For GaSb (zinc blende), we search for the share of Ga replaced by Al that brings the Debye temperature to 274.42 K, allowing a deviation of 1.00 K. All runs use r2SCAN in GPAW. Only the following settings are available for runs: 0, 25, 50, 75 and 100 %.

Starting at 100 %, we find 298.86 K.

The result at the extreme setting exceeds the target, which leaves settings on a single side. Of these, 50 % is the next to run, and it returns 283.17 K.

A straight line through the last two runs reaches the target at about 22 %. The nearest available setting is 25 %, which gives 276.76 K.

Still short of the target, we go on in the same direction to 0 %, which yields 271.02 K.

Between 0 % and 25 %, which are adjacent settings, the result crosses the target of 274.42 K. Neither of them is within the tolerance, however. Of the two, 25 % comes closest with 276.76 K. Drawing a straight line between the two results, we would expect the target at about 15 %.